I am looking for the share of In replaced by Ga at which the lattice parameter c of In2O3 (Pbcn) comes to 5.690 Å (within 0.020 Å), using PBE in VASP 6.6.1. I can only run calculations at the following settings: 0, 37.5, 50, 75 and 100 %.

At 75 % I get 5.314 Å.

The value is below the target, and with a single point I cannot tell which way to move. I tried 50 % next and got 5.419 Å.

The result is still short of the target, so I went further, to 37.5 %. The result there is 5.486 Å.

I kept going in the same direction, to 0 %, since the last step was not large enough. This gave 5.685 Å.

This result lies within the tolerance, and I ended the search at this point.